To identify which of 9 crystals of space group R-3 has a density of 5.051 g/cm³ within 0.200 g/cm³, we calculate the candidates one at a time with PBEsol in VASP.

We list the known mean atomic mass of all candidates below.

| candidate | mean atomic mass (u) |
|---|---|
| MgGeH6 | 12.87 |
| La2InFeO6 | 54.45 |
| TiNbAl10 | 34.22 |
| MgPdF6 | 30.59 |
| NiMo6S8 | 59.39 |
| VTlO3 | 60.66 |
| Mo6SbSe8 | 88.62 |
| Li16Nb2P8O | 20.76 |
| La2MgSiO6 | 42.62 |

For crystals of space group R-3, earlier results link a higher mean atomic mass to a higher density in most cases, which directs the search.

A first calculation for La2InFeO6 gives 6.975 g/cm³. Being above the target, this points to a crystal with a lower mean atomic mass, and TiNbAl10, at 34.22 u, yields 3.547 g/cm³. The last two results place the target at a mean atomic mass of about 43.10 u on a straight line. Nearest among the remaining crystals is La2MgSiO6 (42.62 u), which gave 6.469 g/cm³. Search terminated without result. From the results so far and the search rule, the sought crystal should have a mean atomic mass between 34.22 u and 42.62 u. None of the untried candidates falls in this interval. Closest value obtained: 6.469 g/cm³, for La2MgSiO6.